## Screening crystals that contain zinc for a target minimum direct gap

Calculations with SCAN in VASP are made one candidate at a time to find which of 13 crystals that contain zinc has a minimum direct gap of 2.92 eV, within 0.10 eV. The calculations used structures previously relaxed with PBEsol. The mean atomic mass of each candidate is already known and is listed below.

```
candidate    structure  mean atomic mass (u)
ZnGa2S4            I-4                    48
TaNbZnO6        P4_2nm                    48
NaZn2TlF6         Pmm2                    47
Mg3ZnO4         I4/mmm                    25
ZnSb              Pbca                    94
Mg3Zn5Se4S4         Pm                    53
Zn2GaCuS4        I-42m                    49
Zn2GaAgS4       Pmn2_1                    55
ZnAlInO4           R3m                    39
Zn5PbS6           P3m1                    61
MgZnO2           P-4m2                    30
Zn2HgSeS2         Imm2                    79
Mg4Zn3O7          R-3m                    29
```

In earlier results for crystals that contain zinc, the minimum direct gap is mostly smaller when the mean atomic mass is higher. This relation is used to select the next candidate.

1. The calculation for ZnSb, chosen first, gives a minimum direct gap of 0.46 eV.
2. This is below the target, so the next candidate has a lower mean atomic mass: Mg3Zn5Se4S4, with a mean atomic mass of 53 u. It gives 2.42 eV.
3. Too low. Moving to a lower mean atomic mass, the next candidate is NaZn2TlF6 (47 u), with a result of 4.85 eV.
4. With the result too high, the search turns to a higher mean atomic mass. Zn2GaCuS4, with 49 u, gives 1.75 eV.
5. The value lies below the target, so ZnGa2S4, whose mean atomic mass is lower at 48 u, is calculated next. It gives 2.92 eV.

This crystal therefore meets the criterion, and the search stops after five runs.